### The volume per atom of Si7Sn (Pm) as a function of biaxial strain in the (001) plane

Calculations with PBE, run in VASP 6.6.1, were set up to find the biaxial strain in the (001) plane at which the volume per atom of Si7Sn (Pm) reached 21.93 Å³, give or take 0.02 Å³. Only a fixed set of settings was available for the simulations: -1.5, -1, -0.5 and 0 %.

Starting at 0 %, the calculation returned 22.06 Å³.

With the current value too high, the search drew on a basic fact: stretching a crystal usually gives it more volume. Following it, the next run was made at -0.5 % and gave 21.93 Å³.

The value was within the tolerance of the target, which ended the search after two runs.